At what biaxial strain in the (001) plane is the Fermi velocity of FeCo (CsCl type) equal to 3.56 ×10⁵ m/s, within 0.01 ×10⁵ m/s? We answer with PBEsol runs in VASP 6.6.1. Only the settings -3.6, -2.4, -1.2 and 0 % can be used for runs.

We begin at −3.6 % and obtain 3.47 ×10⁵ m/s.

Too low already at the end setting: this leaves only the settings on one side. Trying −2.4 % next gives 3.56 ×10⁵ m/s.

Close enough to 3.56 ×10⁵ m/s, within the tolerance. Done.